At what biaxial strain in the (0001) plane does the minimum optical phonon frequency of AlGa (R-3m) reach 91 cm⁻¹, within 1 cm⁻¹? This is determined by calculations with PET-OMAD-S in UPET 0.3.1. The available settings are limited to -3, -2, -1 and 0 %, and no runs can be made at other values.

The first run, at 0 %, gives 96 cm⁻¹. Since the first run was made at an extreme setting and returned a value that was too high, the search can continue in one direction only. The next run used −1 % and gave 91 cm⁻¹. The target is 91 cm⁻¹, and this result falls within the tolerance. The search ends after two runs.